Which of 10 films that contain cadmium has a work function of 4.56 eV, within 0.04 eV? Candidates were calculated one at a time using PBEsol in VASP.

From earlier calculations, the mean nearest-neighbour distance was available for every candidate:

```
candidate            crystal structure                     film  mean nearest-neighbour distance (Å)
CdAgSb(110)               half-Heusler                    6.9 Å                               2.7675
YCdPt(110)                        I4mm                   10.3 Å                               2.8381
MgCdAg2(110)                   Heusler                    4.7 Å                               2.8216
Ca3Cd15Bi2(111)                      –  13 Å, Bi at the surface                               3.0769
Cd3Au3Sn4Sb2(10-10)                  –  12 Å, Sb at the surface                               2.7955
Al2Cd(100)                        Immm                    4.3 Å                               2.9010
CdCu2O3(001)                         –   7 Å, Cu at the surface                               2.1285
Y3Mg2CdPt3(110)                      –   8 Å, Mg at the surface                               2.8480
CdO(110)                     rock salt                   11.7 Å                               2.3000
CdPb(11-20)                       R-3m                   11.8 Å                               3.1332
```

The choice was guided by earlier results for films that contain cadmium, among which a larger mean nearest-neighbour distance mostly went with a smaller work function. The initial candidate, YCdPt(110), yielded a work function of 3.84 eV. The value was below the target. CdO(110) followed, with a smaller mean nearest-neighbour distance of 2.3000 Å, and yielded 4.91 eV. With the result too high, the search moved to a larger mean nearest-neighbour distance: CdAgSb(110) (2.7675 Å), which gave 4.57 eV. This crystal matched the requirement, and the search ended after three runs.